## Solving for the biaxial strain in the (0001) plane at which SiGe5C2 (R3m) reaches a target mean nearest-neighbour distance

At which biaxial strain in the (0001) plane does the mean nearest-neighbour distance of SiGe5C2 (R3m) come to 2.145 Å, within 0.001 Å? We answer this with PBE calculations in VASP 6.6.1. We can run the calculation at -2, -1, 0, +1 and +2 %, and at no other setting.

The search begins at 0 %. This gives 2.155 Å.

The value so far is too high. We know that stretching a crystal usually moves its atoms apart. The next setting is therefore -1 %. It gives 2.149 Å.

Draw a straight line through the last two points. It meets the target near -1.7 %. At -2 %, the closest setting, we get 2.145 Å.

This is close enough. The search is complete after three runs.

The runs are summarized in the following table. They appear in the order in which they were carried out.

\begin{tabular}{lr}
\hline
strain (\%) & mean nearest-neighbour distance (Å) \\
\hline
0 & 2.155 \\
-1 & 2.149 \\
-2 & 2.145 \\
\hline
\end{tabular}